## Finding a given Young's modulus among crystals of the CsCl type

Task: find which of 8 crystals of the CsCl type has a Young's modulus of 124.4 GPa, within 7.0 GPa. Young's modulus calculated one candidate at a time with RPBE in SIESTA 5.4.2. Candidates with their volume per atom, as calculated before:

| candidate | volume per atom (Å³) |
|---|---|
| AlRu | 13.79 |
| AlIr | 13.88 |
| FeCo | 11.90 |
| ScCd | 22.84 |
| ScAg | 20.91 |
| ScAl | 19.72 |
| AlCo | 11.86 |
| ScPt | 18.45 |

Previous results for crystals of the CsCl type: larger volume per atom, mostly lower Young's modulus. Used to order the candidates. ScCd first. Result 86.5 GPa. This is too low, so the next candidate has a smaller volume per atom: ScAg, with 20.91 Å³. It gives 91.3 GPa. Below target, so smaller volume per atom next: ScAl, volume per atom 19.72 Å³, gives 101.3 GPa. To bring the result up, ScPt is calculated next, with a smaller volume per atom of 18.45 Å³. It gives 124.8 GPa. This is the crystal sought. Search closed.